At which biaxial strain in the (001) plane does the maximum zone-centre phonon frequency without LO shift of InCu7O4 (C2/m) come to 638.01 cm⁻¹, within 0.60 cm⁻¹? I used MACE-MPA-0 calculations in MACE 0.3.16 to find out. Only the settings -3, -2, -1 and 0 % are open to calculation here.

A first calculation at 0 % gives 627.08 cm⁻¹. The first run was at an extreme setting and gave a value that was too low. Only settings on one side of it remain, so I continued with -2 %, which gives 635.69 cm⁻¹. A straight line through the two latest runs points to about -2.5 %. The nearest available setting is -3 %, where I obtained 638.40 cm⁻¹. That result lies close enough to the target of 638.01 cm⁻¹, and the search stops after three runs.